Which of 8 crystals of space group Cmc2_1 has a band gap of 1.001 eV, within 0.100 eV? To find out, the band gap was calculated for one candidate after another with PBE in SIESTA.

The mean nearest-neighbour distance of each candidate is already known from earlier calculations and is listed in the table below.

```
candidate  mean nearest-neighbour distance (Å)
Na2SiO3                                 1.8688
K2SiO3                                  1.9883
LaTaO4                                  2.0392
LaSbO4                                  2.0887
MgSn2O3                                 2.1128
BaNiF4                                  2.1178
Li2SiO3                                 1.7472
PdPt2Se3                                2.6162
```

Earlier results for crystals of space group Cmc2_1 show that those with a larger mean nearest-neighbour distance mostly have a smaller band gap, and this was used to guide the choice of candidates. For the first candidate, PdPt2Se3, the band gap is 0.000 eV. Since the result is too low, I moved to BaNiF4, whose mean nearest-neighbour distance is smaller at 2.1178 Å, and this gives 0.942 eV. This is within the tolerance, so this crystal is the one that was being looked for.